# Selecting one of the crystals of 5 elements by its band gap

We search 11 crystals of 5 elements for a band gap of 2.68 eV within 0.20 eV. The band gap of each candidate is calculated separately with DD-RSH-CAM in VASP. All crystal structures had previously been relaxed using r2SCAN. Below, each candidate is listed with its known mean atomic mass.

```
candidate,mean atomic mass (u)
Ba2Na4SrCaBi4 (C2/m),110.85
Zn2AlAgSeS3 (Cm),55.10
Zn2AlAgSe3S (Cm),66.82
MgZnAlCuTe4 (I-4),86.33
Zn2AlAgSe2S2 (Fmm2),60.96
Al3B3SbP2N3 (P31m),28.26
La2HSeSF (P3m1),68.14
BaScNbPbO6 (R3),57.84
Ba2SrCaLi4Bi4 (C2/m),105.50
BaSrScNbO6 (R3),45.88
AlGaCu2Se2S2 (C2),55.73
```

Among crystals of 5 elements, a higher mean atomic mass mostly goes with a smaller band gap. This is known from earlier results. We use it to choose the next candidate.

The first candidate is Zn2AlAgSeS3, with a band gap of 3.47 eV.

The value lies above the target. The next choice is La2HSeSF, with a higher mean atomic mass of 68.14 u. It gives 3.11 eV.

Drawing a straight line through the last two results gives a mean atomic mass near 83.72 u. MgZnAlCuTe4, with a mean atomic mass of 86.33 u, is the nearest candidate left and yields 2.68 eV.

The result agrees with the target of 2.68 eV within the tolerance. This crystal is the one looked for.